## Tuning the mean nearest-neighbour distance of MgZnSn2O6 (R3) through the biaxial strain in the (0001) plane

Using MACE with MACE-MPA-0, we search for the biaxial strain in the (0001) plane at which the mean nearest-neighbour distance of MgZnSn2O6 (R3) equals 2.081 Å to within 0.002 Å. For this question, results are available only for -2.4, -1.2, 0, +1.2 and +2.4 %.

Our starting point is +1.2 %. There the result is 2.071 Å. We know that stretching a crystal usually moves its atoms apart. With the current value too low, this points to +2.4 % as the next setting, and the run there gives 2.082 Å. This value is close enough to the target, so the search is finished.